**Finding a crystal with a chosen volume per atom among crystals that contain hafnium**

Which of 10 crystals that contain hafnium has a volume per atom of 19.85 Å³, within 0.30 Å³? The volume per atom is calculated with PBEsol in Quantum ESPRESSO, one candidate at a time. For each candidate, the mean atomic mass is known in advance. It is listed here.

<table>
<tr><th>candidate</th><th>mean atomic mass (u)</th></tr>
<tr><td>Hf2Ni2SiGe (P-4m2)</td><td>96</td></tr>
<tr><td>HfSiSn2O8 (I-4)</td><td>48</td></tr>
<tr><td>ZrHfSiGe (Pmm2)</td><td>93</td></tr>
<tr><td>KLaHf2O6 (Pmm2)</td><td>63</td></tr>
<tr><td>HfTi3Al2C2 (P3m1)</td><td>50</td></tr>
<tr><td>Hf3SnO8 (Pm-3m)</td><td>65</td></tr>
<tr><td>Hf6FeSb2 (P-62m)</td><td>152</td></tr>
<tr><td>Zr2Hf3SnO2 (C2)</td><td>109</td></tr>
<tr><td>Hf2Ta3V2C7 (R3m)</td><td>78</td></tr>
<tr><td>Hf4NbN5 (I4/mmm)</td><td>88</td></tr>
</table>

We can be guided by a trend seen before in crystals that contain hafnium: those with a higher mean atomic mass mostly have a larger volume per atom.

We start with Zr2Hf3SnO2. The calculation gives 17.38 Å³.

Too low. We therefore choose Hf6FeSb2, whose mean atomic mass is higher (152 u), and find 19.94 Å³.

This crystal meets the requirement, and we stop here after two runs.